Using the unnamed code with r2SCAN, we search for the biaxial strain in the (001) plane that brings the mean nearest-neighbour distance of Ba2YCu3O7 (Pmmm) to 2.0664 Å within 0.0010 Å. Calculations are available only at -1, -0.5, 0, +0.5 and +1 %.

Starting from +0.5 %, the calculation gives 2.0795 Å. 0 % is chosen next because the value is too high and stretching a crystal usually moves its atoms apart. This run gives 2.0725 Å.

Linear estimation from the two latest runs gives about -0.44 %. The nearest available setting is -0.5 %, which returns 2.0657 Å. No further adjustment is required, as this result meets the tolerance.